Goal: find which of 9 films that contain chromium comes to a maximum atomic spin moment of 3.321 μB, within 0.060 μB. I ran PBEsol in VASP 6.6.1, one candidate after another. The mean nearest-neighbour distance of each candidate is already known from earlier calculations, and I list it in the table below.

| candidate | crystal structure | film | mean nearest-neighbour distance (Å) |
|---|---|---|---|
| Cr3Te2Se(11-20) | P-6m2 | 7.6 Å | 2.6364 |
| Ti2CrN3(001) | Immm | 13.2 Å | 2.0293 |
| CrSn2(0001) | – | 10 Å, Cr at the surface | 2.7868 |
| Cr2SO3(100) | – | 9 Å, S at the surface | 1.8906 |
| CrSb(11-20) | NiAs type | 5.9 Å | 2.6597 |
| CrAgTe2(11-20) | P-3m1 | 8.3 Å | 2.6667 |
| Nb2CrFe(110) | P4/mmm | 8.6 Å | 2.5448 |
| Nb2MnCrP2(100) | Pmn2_1 | 7.0 Å | 2.3747 |
| MnCrTe2(11-20) | P-3m1 | 4.1 Å | 2.6746 |

Earlier results for films that contain chromium show that those with a larger mean nearest-neighbour distance mostly have a larger maximum atomic spin moment. I used this to guide the choice.

First candidate: Nb2MnCrP2(100), with 2.986 μB. That is too low, so next is a crystal with a larger mean nearest-neighbour distance: Nb2CrFe(110), with 2.5448 Å. It gives 1.227 μB. Nb2CrFe(110) did not follow the rule of thumb and moved away from the target, so mean nearest-neighbour distance alone does not decide it. The search goes on. Since the result is below the target, I picked CrSn2(0001), with a larger mean nearest-neighbour distance of 2.7868 Å. Its result is 3.361 μB. CrSn2(0001) meets the target with 3.361 μB, after three runs.